The change in volume per atom of ZrSi2GeO8 (C2/m) and the pressure needed to hit the target

I wanted to find the pressure at which ZrSi2GeO8 (C2/m) has a change in volume per atom of −1.23 % (tolerance 0.10 %), so I ran GPAW with PBEsol at several settings. The settings available to me are 2, 4, 6 and 8 GPa, and nothing in between.

I started at 8 GPa and got −2.90 %. The value from my first run was too low, and that run had used the last setting available in that direction. That left one side only, so I tried 6 GPa and got −2.22 %. The last two runs, joined by a straight line, point to about 3.1 GPa. I went with 4 GPa, the closest I could do, which gave −1.51 %. Still not far enough, so I pushed on to 2 GPa, which gave −0.77 %. I ended without a setting that works. 2 GPa and 4 GPa are adjacent settings whose results bracket −1.23 %, yet both miss the tolerance. 4 GPa comes closest at −1.51 %, and interpolating linearly puts the target near 3.2 GPa.